### Screening crystals that contain indium by basal-plane Drude plasma energy

Goal: a basal-plane Drude plasma energy of 3.938 eV, within 0.200 eV, among 14 crystals that contain indium. Method: PBEsol in VASP 6.6.1, applied to one candidate after another.

The following table lists the Fermi velocity of the candidates. All values come from earlier calculations.

| candidate | mean Fermi velocity (×10⁵ m/s) |
|---|---|
| InCuAu2 (P4/mmm) | 11.874 |
| In2CuAg (P-6m2) | 9.912 |
| InCuPd2 (P4/mmm) | 6.468 |
| InAuPdSb (P3m1) | 8.452 |
| InCo2Ni (I4/mmm) | 2.198 |
| InCuAu2 (I4/mmm) | 13.240 |
| Hf2InC (R-3m) | 6.221 |
| InBi (P4/nmm) | 6.673 |
| InAu2Sb (P-6m2) | 9.623 |
| InCoAu2 (P3m1) | 2.816 |
| InPd2Sb (P-6m2) | 7.332 |
| Ti3In (P4/mmm) | 1.919 |
| In2CuAg (P3m1) | 9.145 |
| In2CuAg (P-3m1) | 10.448 |

Earlier results for crystals that contain indium show a trend. Those with a higher Fermi velocity mostly have a higher basal-plane Drude plasma energy. We use this to guide the choice.

We calculate InCuAu2 (I4/mmm) first. Its basal-plane Drude plasma energy is 8.708 eV. We are above the target. We pick a crystal with a lower Fermi velocity. That is InCoAu2, with 2.816 ×10⁵ m/s, and it gives 5.088 eV. Above the target, so we move to a lower Fermi velocity. Ti3In (1.919 ×10⁵ m/s) yields 3.871 eV. That crystal meets the target of 3.938 eV. The search ends after three runs.